Change in volume per atom of point defects in crystals that contain tungsten: search for a target value

Among 14 point defects in crystals that contain tungsten, one with a change in volume per atom of −6.20 %, within 0.20 %, was sought. Each candidate was calculated in turn with rev-vdW-DF2 in Quantum ESPRESSO. Each candidate's distance to the site's neighbours, known from previous calculations, is shown in the table below.

```
candidate,crystal structure,defect,mean distance to neighbours (Å)
WMoSe4,P-3m1,"Nb-doped, cell of 36 atoms",2.578
TaWSe3S,P3m1,"Bi-doped, cell of 24 atoms",2.991
NbWSe2S2,P-6m2,25% Cl,2.524
WMoS4,Pmma,"P-doped, cell of 24 atoms",2.424
NbWTe2S2,P-6m2,25% P,2.454
W2Mo2Te5Se3,P3m1,16.7% V,2.529
TaWTe4,P-6m2,"Sb-doped, cell of 24 atoms",2.955
TaWTe2Se2,P3m1,"25% N, +2% biaxial strain in the (0001) plane",2.144
NbWMo2Se8,P-6m2,"As-doped, cell of 36 atoms",2.554
W3MoSe7S,P3m1,11.1% Bi,2.783
TaWTeS3,P3m1,16.7% Cl,2.536
WS2,P6_3/mmc,"Br-doped, cell of 24 atoms",2.655
WMoTeSe3,P3m1,"Bi-doped, cell of 24 atoms",2.922
NbWSe3S,P3m1,16.7% As,2.570
```

Previous results for point defects in crystals that contain tungsten indicated that the change in volume per atom mostly rose with the distance to the site's neighbours, those with a larger distance to the site's neighbours having a larger change in volume per atom. The search followed this.

The first candidate was Bi-doped WMoTeSe3, with a change in volume per atom of 4.22 %. Since the value exceeded the target, P-doped WMoS4, with its smaller distance to the site's neighbours of 2.424 Å, was taken next, giving −0.95 %. Being too high, the result pointed to a smaller distance to the site's neighbours. TaWTe2Se2 with 25% N (2.144 Å) was calculated next and gave −6.14 %. This was the crystal that was sought, and the search stopped after three runs.